Question: at which biaxial strain in the (0001) plane does the minimum direct gap of Si3Ge (P3m1) come to 0.836 eV, within 0.040 eV? I answer it with PBE calculations in GPAW 26.7.0. Only -3, -1.5, 0, +1.5 and +3 % can be computed, so I stay with those.

The first run, at 0 %, gives 0.610 eV.

Too low. One run does not show which way to go, so I try +1.5 %. It gives 0.378 eV.

A linear estimate gives about -1.5 %. I take -1.5 %, the nearest setting, and get 0.828 eV.

This result is within the tolerance, so no further runs are needed.